**Reaching a target density in ZnCdO2 (R3m) by varying the biaxial strain in the (11-20) plane**

The task is to find the biaxial strain in the (11-20) plane that brings the density of ZnCdO2 (R3m) to 6.062 g/cm³, within 0.005 g/cm³. Each run is a PBE+D4 calculation in CP2K. Runs are available only at -1, -0.5, 0, +0.5 and +1 %.

The first run, at 0 %, gives 6.088 g/cm³.
So far the value is too high. We know that stretching a crystal usually lowers its density. The search therefore moves to +1 %. The result is 6.038 g/cm³.
A straight line through the last two runs reaches the target at about +0.52 %. The nearest available setting is +0.5 %. It gives 6.063 g/cm³.
That result is close enough to the target of 6.062 g/cm³. The search stops here.